The question was at which pressure the lattice parameter a of Na6GeS (P-6m2) would reach 5.087 Å, within 0.010 Å, and we answered it with PBEsol calculations in VASP 6.6.1. Only the settings 0, 1, 2 and 4 GPa are admissible for the calculations.

We started at 1 GPa and got 5.014 Å. At this point the value was too low. We knew that pressure usually shortens the lattice parameters, so we moved to 0 GPa, which gave 5.087 Å. So 0 GPa did it, with 5.087 Å.